For BaHf2SnO6 (Pmm2), which biaxial strain in the (001) plane gives a minimum direct gap of 3.19 eV? Within 0.01 eV is close enough. Calculations with PBEsol in VASP will tell. The available settings are -0.8, 0, +0.8 and +1.6 %. No others can be run.

At -0.8 %, the starting point, the value is 3.25 eV.

Starting at an extreme setting gave a value that was too high. Only one direction is now open. The next run uses 0 % and returns 3.18 eV.

That is close enough to 3.19 eV. The search stops after two runs.

Between the runs, interpolation gives about -0.114 % for exactly 3.19 eV.